**Which of the films with (11-20) faces that contain sulfur has the wanted ionisation energy**

We search 13 films with (11-20) faces that contain sulfur for an ionisation energy of 6.92 eV, with a tolerance of 0.10 eV. Candidates are calculated one by one using HSE06@PBE in GPAW. All structures had been relaxed beforehand with PBE.

The following table gives the band gap of the candidates, taken from earlier calculations.

\begin{tabular}{lrrr}
\hline
candidate & crystal structure & film & band gap (eV) \\
\hline
NaBiSeS(11-20) & R3m & 8.3 Å & 2.4 \\
Zn2CdHgS4(11-20) & P3m1 & 4.0 Å & 3.2 \\
MgZn2SeS2(11-20) & P3m1 & 4.0 Å & 3.8 \\
Mg2SeS(11-20) & P3m1 & 12.5 Å & 3.9 \\
Zn2TeS(11-20) & R3m & 4.1 Å & 3.5 \\
MgPbSeS(11-20) & R3m & 8.1 Å & 2.6 \\
InAgS2(11-20) & R-3m & 7.6 Å & 3.6 \\
BaPbSeS(11-20) & R3m & 9.0 Å & 2.6 \\
ZnBeTeS(11-20) & R3m & 5.9 Å & 2.2 \\
KYS2(11-20) & R-3m & 8.1 Å & 3.7 \\
LaBiS3(11-20) & P3m1 & 9.2 Å & 2.7 \\
KBiS2(11-20) & R-3m & 8.3 Å & 2.7 \\
LiNbS2(11-20) & P6\_3/mmc & 6.7 Å & 0.6 \\
\hline
\end{tabular}

For films with (11-20) faces that contain sulfur, earlier results link a larger band gap to a higher ionisation energy in most cases. The choice of candidates follows this rule. We start with NaBiSeS(11-20) and obtain an ionisation energy of 5.31 eV. The value is too low. Mg2SeS(11-20), with a larger band gap of 3.9 eV, comes next and gives 6.98 eV. This is the crystal the search was looking for.